### Finding the strain along [100] under uniaxial stress that gives SrZn2Ge2 (I4/mmm) a target volume per atom

The aim is to find the strain along [100] under uniaxial stress that brings the volume per atom of SrZn2Ge2 (I4/mmm) to 21.25 Å³, within 0.02 Å³. Each run is a SevenNet-l3i5 calculation in SevenNet. For reference, the available settings are -2, -1, 0, +1 and +2 %, and no others.

Starting at 0 %, the calculation gives 21.10 Å³. A value that is too low calls for a change of setting, and stretching a crystal usually gives it more volume. The next choice is +1 %, with a result of 21.17 Å³. A straight line through the last two runs reaches the target at about +2.1 %. The nearest available setting is +2 %, which gives 21.25 Å³. This lies within the tolerance, so the search ends after three runs.